I want to know at what share of Pt replaced by Pd the volume per atom of PtGe (Pnma) comes to 16.72 Å³, within 0.01 Å³, and I determine this from PBE calculations run in VASP 6.6.1. Only the following settings can be run: 0, 25, 50, 75 and 100 %.

My first setting was 0 %, which gives 16.91 Å³. The first run was at the end of the setting range, and its value was too high. With only one direction left, I moved to 50 %, which gave 16.77 Å³. A straight line through the last two runs reaches the target at about 68 %. The nearest available setting is 75 %, which gives 16.70 Å³. Conclusion: no available setting gives 16.72 Å³ within tolerance. The results for 50 % and 75 %, which sit next to each other, fall on either side of it. 75 % comes closest with 16.70 Å³. Interpolating linearly between the two, I expect the target at about 68 %.